## Finding the biaxial strain in the (0001) plane that gives K2PtC2 (P-3m1) a chosen minimum direct gap

Using PBE in Quantum ESPRESSO, we look for the biaxial strain in the (0001) plane that brings the minimum direct gap of K2PtC2 (P-3m1) to 0.94 eV, with a tolerance of 0.01 eV. The available settings are limited to -2, -1, 0, +1 and +2 %.

We start at 0 % and get 0.97 eV. Too high so far. To see which way the value moves, we make a second run at +2 %, which gives 0.91 eV. From a straight line through the previous two runs, the estimate is about +1.0 %. The next run is at +1 %, as near to it as we can get, giving 0.94 eV. The search is complete after three runs. The setting +1 % gives 0.94 eV, which meets the target of 0.94 eV.